Among 8 crystals that contain scandium, which one has an effective electron mass of 0.51 mₑ, within 0.03 mₑ? To answer this, we calculate the effective electron mass with LDA in VASP 6.6.1, one candidate after another.

Each candidate's minimum direct gap is available from earlier calculations. These values appear in the table that follows.

```
candidate  structure  minimum direct gap (eV)
Sc5GaN6        P-62m                     0.63
LuScAl2O6      P-3m1                     4.42
LaScO3          R-3c                     3.98
ScGaO3           R32                     4.08
ScTaSi2O8      I-4m2                     4.01
Sc4InN5         R-3m                     1.26
ScInN2        Pna2_1                     2.29
Sc4GaCuO8      F-43m                     0.36
```

The choice is guided by a trend. For crystals that contain scandium, those with a larger minimum direct gap mostly show a larger effective electron mass. First, Sc4InN5 is calculated. Its effective electron mass is 0.35 mₑ. The value is too low. A larger minimum direct gap is called for, so ScInN2 comes next (2.29 eV). The result is 0.50 mₑ. This is the crystal we were looking for.